# A crystal with a target formation energy among crystals that contain molybdenum

To find which of 8 crystals that contain molybdenum comes within 0.020 eV/atom of a formation energy of -0.388 eV/atom, I ran LAK in VASP for one candidate at a time. The mean atomic mass of each candidate is already known and is listed below.

```
candidate,structure,mean atomic mass (u)
W3MoN4,P-6m2,87.9
WMoSi4,P2,65.4
VAlMo,I4mm,58.0
MoP,NiAs type,63.5
VMo3N4,P-3m1,49.4
AlWMo,I4mm,102.3
Mo2N,R-3m,68.6
AlMo3,Fm-3m,78.7
```

For crystals that contain molybdenum, earlier results show a higher formation energy mostly in those with a higher mean atomic mass. The search follows this.

I started with AlWMo. Its formation energy comes out as -0.094 eV/atom.

Since the value is too high, the next choice is Mo2N, whose mean atomic mass is lower at 68.6 u. The result is -0.255 eV/atom.

Too high. I moved to a lower mean atomic mass with VAlMo (58.0 u), which gives -0.271 eV/atom.

Above the target. VMo3N4 has a lower mean atomic mass, 49.4 u, and gives -0.620 eV/atom.

The search is finished without a match. Going by the results so far and the rule that guided the search, the mean atomic mass of the wanted crystal should lie between 49.4 u and 58.0 u, and none of the untried candidates lies in that range. The closest result was that of VAlMo, at -0.271 eV/atom. This took four runs in total.